We have 15 crystals of space group C222 that contain germanium and want the one with a shear modulus of 92.3 GPa, allowing 3.0 GPa. The shear modulus is calculated with PET-OMat-S in UPET for one candidate at a time.

For each candidate, the mean nearest-neighbour distance is known from earlier calculations, as shown in the table.

| candidate | mean nearest-neighbour distance (Å) |
|---|---|
| ZrTi2VSi6Ge2 | 2.5814 |
| Si8GeSnC10 | 1.9175 |
| TaW2Ge6 | 2.6535 |
| Zr2TaGe6 | 2.7228 |
| ZrHf3Si4Ge4 | 2.6889 |
| TiTaSi3Ge | 2.5764 |
| Zr3TiSi4Ge4 | 2.6703 |
| ZrTi3Si4Ge4 | 2.6125 |
| Zr2NbGe6 | 2.7242 |
| Ta3Si4Ge2 | 2.5906 |
| ZrTiSi3Ge | 2.6326 |
| AuPtGe8 | 2.6352 |
| NbMo2Ge6 | 2.6471 |
| Si2Ge3Sn | 2.4759 |
| Zr3HfSi4Ge4 | 2.6986 |

We pick candidates with one trend in mind. In earlier results for crystals of space group C222 that contain germanium, a larger mean nearest-neighbour distance mostly came with a lower shear modulus.

Starting with TiTaSi3Ge, we get a shear modulus of 108.3 GPa. The result is above the target. We therefore pick a crystal with a larger mean nearest-neighbour distance, ZrHf3Si4Ge4 (2.6889 Å), and get 83.2 GPa. A straight line through the last two results puts the target at a mean nearest-neighbour distance of about 2.6481 Å. Of the remaining candidates, NbMo2Ge6 (2.6471 Å) comes nearest, and it gives 94.3 GPa. We are within the tolerance now, so the search stops here with this crystal after three runs.